## Using the strain along [0001] under uniaxial stress to bring the uniaxial stress of TiSiC2 (P6_3mc) to a chosen value

The question was at which strain along [0001] under uniaxial stress the uniaxial stress of TiSiC2 (P6_3mc) would reach 8.74 GPa, within 0.90 GPa, and we answered it with PBE calculations in VASP 6.6.1. Only the settings -3, -1.5, +1.5 and +3 % are admissible for the calculations.

The first run, at -3 %, gave -9.40 GPa.

Since more stretching needs more tensile stress, and our value was too low, we went to +1.5 % next. It came out at 4.67 GPa.

The linear estimate from the last two runs put the target at about +2.8 %, so we went to +3 %, the nearest available setting. That gave 9.18 GPa.

That was within the tolerance, so we stopped there.

For reference, this is every run we made, listed in the order we made them.

| strain (%) | uniaxial stress (GPa) |
|---|---|
| -3 | -9.40 |
| 1.5 | 4.67 |
| 3 | 9.18 |